Calculations with PBEsol in VASP 6.6.1 are used to find out at which biaxial strain in the (001) plane the strain normal to the plane of Ga2InSb3 (Imm2) equals 2.013 %, to within 0.200 %. Runs are available only at the following settings: -2, -1, +1 and +2 %.

The search starts at +1 %, where the result is −1.034 %. So far the value is too low. It is known that a crystal that is stretched in a plane usually gets thinner across it, and this points to −2 % as the next setting. The run there returns 1.921 %. With this result inside the tolerance, the workflow stops, having used two runs in total.